Among 13 titanium-doped crystals that contain carbon, we look for one whose change in volume per atom comes to -1.313 % within 0.040 %, calculating the change in volume per atom with SevenNet-l3i5 in SevenNet for one candidate after another. Earlier calculations provide the distance to the site's neighbours for every candidate, as collected below.

| candidate | crystal structure | defect | mean distance to neighbours (Å) |
|---|---|---|---|
| In2CS | R3m | Ti-doped, cell of 28 atoms | 2.045 |
| ZrHf2C3 | P-3m1 | Ti-doped, cell of 24 atoms | 2.283 |
| TaVC2 | R-3m | Ti-doped, cell of 28 atoms | 2.168 |
| ZrHfC2 | R-3m | Ti-doped, cell of 28 atoms | 2.277 |
| Zr3HfC4 | Pm-3m | Ti-doped, cell of 32 atoms | 2.280 |
| Nb2GaC | P6_3/mmc | Ti-doped, cell of 32 atoms | 2.150 |
| Hf3TaC2N2 | R-3m | Ti-doped, cell of 32 atoms | 2.253 |
| TaNbC2 | P4/mmm | Ti-doped, cell of 32 atoms | 2.212 |
| NbC | I4/mmm | Ti-doped, −0.8% biaxial strain in the (001) plane, cell of 32 atoms | 2.193 |
| TaMoCN | P3m1 | Ti-doped, cell of 32 atoms | 2.221 |
| HfTa2C3 | P-3m1 | Ti-doped, cell of 24 atoms | 2.255 |
| HfNbCN | R3m | Ti-doped, cell of 28 atoms | 2.224 |
| ZrTa4C5 | C2/m | Ti-doped, cell of 30 atoms | 2.237 |

Earlier results for titanium-doped crystals that contain carbon show that those with a larger distance to the site's neighbours mostly have a smaller change in volume per atom. This guides the choice among the candidates. For the first candidate, Ti-doped NbC, the change in volume per atom is found to be -0.305 %. Being too high, this points towards a larger distance to the site's neighbours. The candidate Ti-doped Zr3HfC4, with a distance to the site's neighbours of 2.280 Å, gives -1.331 %. That agrees with -1.313 % within the tolerance, so this crystal is the one we were looking for.